Here the question is which of 15 crystals with the rock-salt structure reaches a minimum direct gap of 3.10 eV, within 0.20 eV. We answer it by calculating one candidate after another with HSE06 in VASP. A prior relaxation with r2SCAN supplies the crystal structures for these calculations. We already know the mean atomic mass of every candidate and list it below.

```
candidate  mean atomic mass (u)
YN                        51.46
ZnO                       40.69
CsI                      129.91
CuBr                      71.72
SrO                       51.81
MgTe                      75.95
BaO                       76.66
BN                        12.41
TlF                      111.69
PbTe                     167.40
NaBr                      51.45
CaO                       28.04
PbS                      119.63
MgO                       20.15
ZnS                       48.72
```

Earlier results for crystals with the rock-salt structure show that those with a higher mean atomic mass mostly have a smaller minimum direct gap, and this guides the choice of the next candidate.

The search starts with ZnO, whose minimum direct gap comes out at 3.94 eV. Too high, so we pick a crystal with a higher mean atomic mass. The choice is SrO, at 51.81 u, which gives 4.89 eV. Contrary to the rule of thumb, SrO takes the result further from the target. The mean atomic mass evidently does not decide everything, and we continue. Since the value is too high, the search moves to BaO, whose mean atomic mass is higher at 76.66 u. Its result is 3.36 eV. The value lies above the target, and TlF, with a higher mean atomic mass of 111.69 u, comes next. The calculation yields 2.99 eV. This meets the target of 3.10 eV, so this crystal is the one sought.